Suppose we want the volume per atom of GaIn3Te2Se2 (F222) to be 28.41 Å³, within 0.20 Å³. At which pressure does this happen? We find out through calculations with r2SCAN, run in VASP. Only 0, 1.5, 3 and 4.5 GPa are available as settings for the runs, and any answer must be chosen from among them.

We begin with a first run at 0 GPa, which gives 29.99 Å³.

Since the result so far is too high and since pressure lowers the volume per atom, the sensible next step is 1.5 GPa. Running it gives 28.41 Å³.

This is close enough to 28.41 Å³ to count as a match, so no further runs are needed. In total we made two runs.